Which of 12 crystals that contain lanthanum has a formation energy of -2.7008 eV/atom, within 0.1000 eV/atom? To answer this, the formation energy was calculated for one candidate at a time with SevenNet-l3i5 in SevenNet 0.13.0.

For reference, the table below lists the volume per atom of all candidates, taken from earlier calculations.

```
candidate           structure  volume per atom (Å³)
La5Si3               P6_3/mcm                29.659
LaZn3Si2               P6/mmm                18.469
BaLaPd4As4               C2/m                20.978
LaPO4                I4_1/amd                14.005
KLaTi2O6                Fm-3m                12.158
LaNbO3       cubic perovskite                13.716
KLaTi2O6                 Amm2                12.322
LaAlO3               P6_3/mmc                13.746
La2ScAlO6                  Cm                15.510
La4Mn3FeSi4             I-42m                20.183
La2MgSiO6                 R-3                11.375
La3LuO6                    Pm                16.151
```

In earlier results for crystals that contain lanthanum, a larger volume per atom usually came with a higher formation energy. Candidates were selected with this in mind.

The first candidate is La2MgSiO6, with a calculated formation energy of -3.1338 eV/atom.

Since the value falls short, a candidate with a larger volume per atom comes next. That is LaNbO3 (13.716 Å³), which gives -2.6486 eV/atom.

This matches -2.7008 eV/atom within the tolerance, and the search ends with this crystal.